Among 9 crystals of three elements, which one reaches an effective electron mass of 0.64 mₑ within 0.02 mₑ? WC calculations in GPAW 26.7.0 test one candidate at a time. All structures come from an earlier relaxation with rev-vdW-DF2. The following table lists the band gap for every candidate, taken from earlier calculations.

| candidate | structure | band gap (eV) |
|---|---|---|
| MgGeO2 | P4/nmm | 0.939 |
| SnPbCl4 | C2/m | 2.377 |
| GeSnCl4 | C2/m | 2.260 |
| BaSnCl4 | R-3m | 3.600 |
| CdPbO2 | P4/nmm | 1.109 |
| Sc2Ge2Se5 | P-3m1 | 0.714 |
| Ge2SeS | P2_1/m | 0.864 |
| CdSnCl4 | C2/m | 2.762 |
| ZnSnS2 | P-6m2 | 1.048 |

For crystals of three elements, earlier results link a larger band gap to a larger effective electron mass in most cases. The choice of the next candidate follows this trend.

The first candidate is Ge2SeS, with an effective electron mass of 0.25 mₑ.

Too low, so the search moves to a larger band gap. The choice is CdSnCl4, with 2.762 eV, which gives 0.64 mₑ.

Its result meets the target of 0.64 mₑ within the tolerance, and the search among the crystals ends.